The aim is to find which of 14 crystals that contain scandium has an effective hole mass of 1.260 mₑ within 0.080 mₑ. Calculations with r2SCAN in VASP treat the candidates one after the other. Earlier calculations give the following values of minimum direct gap for the candidates.

```
candidate           minimum direct gap (eV)
Sc2Se3 (R-3c)                           1.6
ScIn3N4 (Cm)                            1.1
Sc2O3 (C2/m)                            4.5
ScAl3Ga4N8 (Pm)                         3.2
LaScAlN3 (P3m1)                         0.9
Sc2Al3InN6 (P-3m1)                      2.4
Lu2YScO6 (R3)                           4.7
Sc3Ga2InN6 (C2)                         2.2
ScPO4 (I4_1/amd)                        5.4
YSc2InN4 (Cm)                           1.8
ScTaO4 (P2_1/c)                         3.1
Sc4Al3N7 (R3m)                          1.8
La4LuSc3O12 (P-1)                       4.4
Sc3AlN4 (Imm2)                          2.3
```

Among crystals that contain scandium, earlier results indicate that the minimum direct gap and the effective hole mass mostly rise together, with a larger minimum direct gap pointing to a larger effective hole mass. This guides the search. We start with ScIn3N4 and obtain an effective hole mass of 0.375 mₑ. The result lies below the target, which points to Sc2Al3InN6 with its larger minimum direct gap of 2.4 eV. It yields 0.654 mₑ. A linear estimate from the last two results places the target near a minimum direct gap of 5.2 eV. The nearest remaining candidate, ScPO4 with 5.4 eV, yields 2.435 mₑ. From a straight line through the two most recent results, the target corresponds to a minimum direct gap of about 3.4 eV. The closest remaining crystal is ScAl3Ga4N8 (3.2 eV), with a result of 0.758 mₑ. A straight line through the last two results puts the target at a minimum direct gap of about 3.9 eV. Of the remaining candidates, La4LuSc3O12 comes closest (4.4 eV) and gives 1.156 mₑ. A linear estimate from the last two results places the target near a minimum direct gap of 4.7 eV. The nearest remaining candidate, Lu2YScO6 with 4.7 eV, yields 1.257 mₑ. The value matches the target of 1.260 mₑ within the tolerance, so this crystal ends the search after six runs.